The aim is an ionisation energy of 5.65 eV (within 0.06 eV) among 12 films with (001) faces. PBEsol calculations in SIESTA 5.4.2 treat one candidate at a time. As a starting point, the table below gives the band gap of each candidate from earlier calculations.

| candidate | crystal structure | film | band gap (eV) |
|---|---|---|---|
| CsClO4(001) | F-43m | 4.0 Å | 5.828 |
| ZrSiO4(001) | I4_1/a | 7.8 Å | 4.087 |
| AgCl(001) | rock salt | 5.4 Å | 1.629 |
| CsReO4(001) | I4_1/amd | 14.7 Å | 4.090 |
| NaTaO3(001) | Pnma | 10.9 Å | 2.846 |
| ZrO2(001) | Pnma | 4.8 Å | 3.252 |
| LiGaO2(001) | I4_1/amd | 8.5 Å | 1.283 |
| YTaO4(001) | P2_1 | 5.3 Å | 2.961 |
| CaBr2(001) | rutile | 6.6 Å | 4.242 |
| LiAlO2(001) | P4_12_12 | 4.7 Å | 3.539 |
| NaCl(001) | rock salt | 14.0 Å | 5.200 |
| PbF2(001) | P4_12_12 | 10.0 Å | 4.157 |

Within films with (001) faces, previous results link a larger band gap mostly to a higher ionisation energy. The next candidate is chosen with this in mind.

For ZrSiO4(001), the first candidate, the calculated ionisation energy is 7.39 eV. Since the value is too high, AgCl(001) is tried next, having a smaller band gap of 1.629 eV. It yields 6.12 eV. A smaller band gap is needed, and LiGaO2(001) (1.283 eV) is calculated next, returning 5.64 eV. Since this agrees with the target of 5.65 eV, the search ends with this crystal.